# Which of the crystals of space group R3m has the wanted minimum optical phonon frequency

The minimum optical phonon frequency is to be 140 cm⁻¹, within 5 cm⁻¹, for one of 13 crystals of space group R3m. Candidates are calculated singly with PBEsol, using the unnamed code.

We begin with the bulk modulus of each candidate, known from earlier calculations.

```
candidate,bulk modulus (GPa)
Zn4CdSe2S3,68
RbKNb2O6,117
Mg2Zn5Te6S,47
AlInP2,76
Zn3Hg2SeS4,66
ZrTiSi,106
Al4SbAs2P,69
GaMo2C,214
Ta2AlC,206
MnInAsSe,54
Al2GaInSb4,50
Hg5Te2Se3,47
ZrTi2NbN4,297
```

Earlier results for crystals of space group R3m show that those with a higher bulk modulus mostly have a higher minimum optical phonon frequency. This guides the choice.

We begin with Al4SbAs2P, which gives 47 cm⁻¹. Too low, so Ta2AlC is tried next, with its higher bulk modulus of 206 GPa. Result: 138 cm⁻¹. This crystal therefore meets the requirement, which ends the search.